Picking one of the crystals of space group Pmc2_1 that contain oxygen by its bulk modulus

The aim is to find, among 13 crystals of space group Pmc2_1 that contain oxygen, one with a bulk modulus of 134.2 GPa, to within 3.0 GPa. Candidates are calculated one after another with MACE-MPA-0, using MACE.

For each candidate, the formation energy is already available from earlier work. The table lists them.

| candidate | formation energy (eV/atom) |
|---|---|
| ZrNbO4 | −2.992 |
| SrSc2HfO6 | −3.494 |
| InAgSnO4 | −1.279 |
| BaSc2ZrO6 | −3.387 |
| ZrGeO4 | −2.511 |
| LuNbO4 | −3.192 |
| MgZnO2 | −2.177 |
| TiSiO4 | −3.051 |
| YNbO4 | −3.108 |
| MgZnSnO4 | −2.011 |
| Zn2AgBiO4 | −0.965 |
| Mg2AgBiO4 | −1.612 |
| CdCuGeO4 | −1.239 |

For crystals of space group Pmc2_1 that contain oxygen, earlier results suggest that formation energy and bulk modulus move in opposite directions: a higher formation energy usually means a lower bulk modulus. This is how the candidates are chosen.

1. We start with YNbO4. Its bulk modulus comes out as 120.0 GPa.
2. Since the value lies below the target, we take BaSc2ZrO6, whose formation energy is lower at −3.387 eV/atom. Its result is 148.9 GPa.
3. From the last two results, a straight line meets the target at a formation energy of roughly −3.245 eV/atom. Among those left, LuNbO4 is nearest with −3.192 eV/atom, and its result is 135.9 GPa.

This crystal is the one that was looked for, so the search stops here.